The task is to find which of 12 films with (010) faces that contain arsenic has an electron affinity of 4.20 eV, within 0.04 eV. We calculate the electron affinity one candidate at a time with PBEsol in GPAW 26.7.0.

For each candidate, the band gap is known from earlier calculations and appears in the following table.

| candidate | crystal structure | film | band gap (eV) |
|---|---|---|---|
| AlBAsN(010) | Cm | 6.6 Å | 0.9 |
| In3Sb2As(010) | Imm2 | 13.5 Å | 0.3 |
| Al2Ga3As5(010) | Cm | 6.0 Å | 0.2 |
| Al2Ga4Sb3As3(010) | Cm | 12.5 Å | 0.6 |
| Ga3InAs4(010) | Cm | 8.2 Å | 1.3 |
| Al3InBi3As(010) | Cm | 8.9 Å | 0.6 |
| AlIn3As2P2(010) | Cm | 8.3 Å | 1.2 |
| In3As2P(010) | Imm2 | 6.4 Å | 0.5 |
| In6Sb2AsP3(010) | Cm | 6.5 Å | 0.4 |
| Cd2AsP(010) | – | 8 Å, P at the surface | 0.6 |
| Ga5InAs6(010) | Cm | 6.1 Å | 0.2 |
| Al2In3As2P3(010) | Cm | 6.1 Å | 0.4 |

The choice draws on earlier results for films with (010) faces that contain arsenic: where the band gap is larger, the electron affinity is mostly smaller.

1. The search begins with Ga5InAs6(010). Its electron affinity comes out at 4.87 eV.
2. That is too high, so the next candidate has a larger band gap: AlBAsN(010), at 0.9 eV. It gives 4.08 eV.
3. Too low. The next choice is Al2Ga4Sb3As3(010), with a smaller band gap of 0.6 eV, and it returns 4.17 eV.

This crystal fits the target of 4.20 eV, and the search stops here.